Matching a target maximum zone-centre phonon frequency without LO shift within a set of crystals of space group C2 that contain oxygen

To find a crystal with a maximum zone-centre phonon frequency without LO shift of 809.14 cm⁻¹ (tolerance 10.00 cm⁻¹) among 11 crystals of space group C2 that contain oxygen, we calculated candidates individually with SevenNet-0 in SevenNet 0.13.0.

Earlier calculations provide the mean nearest-neighbour distance for every candidate, as given below.

\begin{tabular}{lr}
\hline
candidate & mean nearest-neighbour distance (Å) \\
\hline
CdSi2SnO7 & 1.732 \\
CdSi2PbO7 & 1.746 \\
LuYSi2O7 & 1.751 \\
MnZnSb2O7 & 1.957 \\
KLiTa2O6 & 2.058 \\
SnC2O6 & 1.448 \\
SnC3O8 & 1.428 \\
KCrAs2O7 & 1.831 \\
CdSi2GeO7 & 1.715 \\
LiScBi2O7 & 2.048 \\
Li2TaNbO6 & 2.008 \\
\hline
\end{tabular}

For crystals of space group C2 that contain oxygen, earlier results indicate that the maximum zone-centre phonon frequency without LO shift is mostly lower where the mean nearest-neighbour distance is larger. This served as a guide in the search. The first candidate, LiScBi2O7, gives a maximum zone-centre phonon frequency without LO shift of 603.52 cm⁻¹. With the value below the target, we turned to LuYSi2O7, whose mean nearest-neighbour distance is smaller at 1.751 Å, giving 1050.83 cm⁻¹. From the last two results, a straight line meets the target at a mean nearest-neighbour distance of roughly 1.911 Å. Among those left, MnZnSb2O7 is nearest with 1.957 Å, and its result is 810.39 cm⁻¹. This crystal is therefore the one sought, and the search ended after three runs.